**ZnO (wurtzite): the strain along [0001] under uniaxial stress required for a given volume per atom**

For ZnO (wurtzite), the strain along [0001] under uniaxial stress was sought at which the volume per atom equals 11.82 Å³, within 0.01 Å³. The answer was obtained from Tersoff calculations in LAMMPS 22 Jul 2025. The answer has to be looked for among 0, +0.75, +1.5 and +2.25 %, since runs are possible at these settings only.

The search was started at 0 %, where 11.79 Å³ was obtained. It is known that stretching a crystal usually gives it more volume. With the current value too low, the search was therefore moved to +1.5 %, where 11.85 Å³ was found. A straight line through the last two runs reaches the target at about +0.75 %. The nearest available setting, +0.75 %, was run next and gave 11.82 Å³. This agrees with the target of 11.82 Å³ within the tolerance. In total, three runs were made.